A search is made among 16 crystals that contain tin for a Debye temperature of 180.7 K, within 10.0 K. One candidate at a time is calculated, with WC in SIESTA 5.4.2.

For guidance, the already known mean atomic mass of every candidate is tabulated below.

\begin{tabular}{lrr}
\hline
candidate & structure & mean atomic mass (u) \\
\hline
SnO & rock salt & 67.4 \\
ZnSnSb2 & I-42d & 106.9 \\
AlCuSn & Ima2 & 69.7 \\
ZnCdSn2Sb4 & I-4 & 112.8 \\
Mg3SnSe4 & Pm-3m & 63.4 \\
MgSnN2 & R-3m & 42.8 \\
Sn3TeSe2 & Immm & 106.9 \\
SnO2 & rutile & 50.2 \\
LiPdSn2 & Heusler & 87.7 \\
GeSn & P-3m1 & 95.7 \\
CoNiAu2Sn4 & C2/m & 123.3 \\
MgSnAs2 & I-42d & 73.2 \\
SnPb3Te4 & Pm-3m & 156.3 \\
LaSnPb2 & P4/mmm & 168.0 \\
CuPtSn2 & P-3m1 & 124.0 \\
CuSn4 & Ccce & 107.7 \\
\hline
\end{tabular}

Previous results for crystals that contain tin indicate that a higher mean atomic mass mostly comes with a lower Debye temperature. Candidates were chosen with this in mind.

For CoNiAu2Sn4, taken first, the Debye temperature is 250.8 K.

The value lies above the target. A higher mean atomic mass is therefore sought, and SnPb3Te4, at 156.3 u, gives 197.4 K.

A straight line through the last two points meets the target at a mean atomic mass of about 166.6 u. LaSnPb2 is taken as nearest, at 168.0 u, and gives 174.0 K.

With this, a crystal matching the target of 180.7 K is identified. The search ends here.